## Selecting from crystals of space group Pnnm by band gap

Using VASP with HSE06, we calculate the band gap of 8 crystals of space group Pnnm, one at a time, until one reaches 2.42 eV within 0.04 eV. Earlier calculations give the mean nearest-neighbour distance of each candidate, listed below.

```
candidate  mean nearest-neighbour distance (Å)
LaAuSe2                                   2.59
Mg2C3                                     1.67
LaAuTe2                                   2.77
LaAuO2                                    2.11
Ba2SO                                     2.77
CN                                        1.42
SiN                                       1.74
LaAuS2                                    2.46
```

We are guided by a trend from earlier results for crystals of space group Pnnm: a larger mean nearest-neighbour distance mostly comes with a smaller band gap.

Our first calculation, for LaAuO2, yields 3.38 eV.

The value is above the target. The next candidate should have a larger mean nearest-neighbour distance. LaAuSe2 has 2.59 Å, and it gives 2.31 eV.

The last two results point, on a straight line, to a mean nearest-neighbour distance of about 2.54 Å. The nearest remaining crystal is LaAuS2, with 2.46 Å, giving 2.44 eV.

That matches the target of 2.42 eV, so this is the crystal sought.